This section determines the biaxial strain in the (0001) plane required for GaInSbAs (P3m1) to reach a mean nearest-neighbour distance of 2.620 Å within 0.001 Å. All runs were performed in UPET at the PET-MAD-S 1.6 level. Only the settings -1, -0.5, 0, +0.5 and +1 % can be used for the runs.

At 0 %, the first calculation yielded 2.617 Å.

As the result is too low and stretching a crystal usually moves its atoms apart, the search was moved accordingly. With +0.5 %, 2.622 Å was obtained.

It was found that 2.620 Å falls between the results for 0 % and +0.5 %, which are neighbouring settings, while neither result is within the tolerance. The search was therefore ended without a match. +0.5 % is the closest, at 2.622 Å. A linear estimate places the target at about +0.30 %.